Using Quantum ESPRESSO 7.5 with PBE, I determine which of 11 crystals of three elements has a refractive index of 1.47, to within 0.03, by calculating one candidate after another.

From earlier calculations I already have the band gap for every candidate:

```
candidate	structure	band gap (eV)
RbLiH2	P4/mmm	1.903
Ge2SiN4	I-42d	2.365
LiHF2	R-3m	8.041
Ca3CdF8	Pm-3m	4.922
Al2AsP	Pm	1.334
CaHfO3	cubic perovskite	3.729
BaBrCl	P4/nmm	4.407
RbCaF3	cubic perovskite	6.408
SiGe3O8	C2/m	1.928
RbTlF4	P4/mbm	2.195
Li4HCl3	Pm-3m	4.794
```

I guide the choice by a trend seen in earlier results for crystals of three elements: those with a larger band gap mostly have a lower refractive index. I begin with Ge2SiN4 and obtain a refractive index of 2.33. With the result above the target, I go to a larger band gap and calculate RbCaF3 (6.408 eV). It gives 1.46. The result is close enough to 1.47, so this crystal is my answer.